Using UPET 0.3.1 with PET-MAD-S 1.6+D3(BJ), runs at several values of the pressure are made until the lattice parameter c of AlGa2B3N6 (Amm2) is within 0.01 Å of 15.04 Å. Runs are available only at the following settings: 0, 1.5, 3 and 6 GPa.

The first run, at 0 GPa, gives 15.08 Å. The value so far is too high. Since pressure usually shortens the lattice parameters, the next setting to try is 3 GPa, and it gives 15.06 Å.

A linear estimate from the last two runs points to about 6.0 GPa. The run is made at 6 GPa, the nearest available setting, and yields 15.04 Å. That falls within the tolerance, which completes the search in three runs.

All runs from this section are collected below, in the order in which they were made.

| pressure (GPa) | c (Å) |
|---|---|
| 0 | 15.08 |
| 3 | 15.06 |
| 6 | 15.04 |